At what strain along [0001] under uniaxial stress does the band gap of TiSi2C3 (P3m1) reach 1.574 eV, to within 0.006 eV? We answer this with r2SCAN calculations in VASP. Calculations are available only at -3, -2, -1 and 0 %, so the answer has to be one of these settings.

At 0 %, the starting point, the result is 1.477 eV. Starting from the end of the range gave a value that was too low. That leaves settings on one side only. With −2 % the result is 1.571 eV. This lies within the tolerance, so 1.574 eV counts as reached after two runs in total.